I want to know at which pressure the lattice parameter a of C (R-3m) reaches 2.4829 Å, within 0.0004 Å. I answer this with optB88-vdW calculations in SIESTA. The available runs cover 0, 1, 2, 3 and 4 GPa and nothing in between.

Starting at 0 GPa, I obtain 2.4894 Å. At this point the value was too high, and it is known that pressure usually shortens the lattice parameters. Following that, I tried 2 GPa, which gave 2.4850 Å.

From a straight line through the last two runs I expect the target near 3.0 GPa, so I go to 3 GPa, the closest available. The result is 2.4829 Å. That is close enough, so no further runs were needed.